This search asks which of 12 crystals of four elements reaches a bulk modulus of 236.64 GPa, within 5.00 GPa. The bulk modulus is computed for a single candidate at each step, with PET-OMat-S in UPET.

Earlier calculations give the volume per atom of each candidate, listed below.

| candidate | structure | volume per atom (Å³) |
|---|---|---|
| LiLaGeP2 | Pmmm | 19.43 |
| MgZn2Cd3S6 | P3m1 | 23.61 |
| Al2GaIn2Sb5 | Imm2 | 32.54 |
| NaTiBrN | R3m | 16.62 |
| ZnCuSeS | P3m1 | 20.47 |
| Co2NiPtSi8 | I4/mmm | 13.71 |
| Cs4CrPtF12 | R-3m | 21.67 |
| Si8GeSn2C | Cm | 22.28 |
| Rb4PdPtC4 | P-3m1 | 27.24 |
| SnSb2Te2Se2 | R-3m | 28.99 |
| Zr4Ta2CN5 | P3m1 | 12.24 |
| AlGaIn2Sb4 | I-4 | 33.15 |

Earlier results for crystals of four elements show that those with a larger volume per atom mostly have a lower bulk modulus. We use this to guide the choice.

We start with SnSb2Te2Se2, whose bulk modulus comes out as 47.19 GPa.

With the result below the target, the next choice is Zr4Ta2CN5, which has a smaller volume per atom of 12.24 Å³. Its result is 240.07 GPa.

That matches the target of 236.64 GPa, so this is the crystal we were looking for, found after two runs.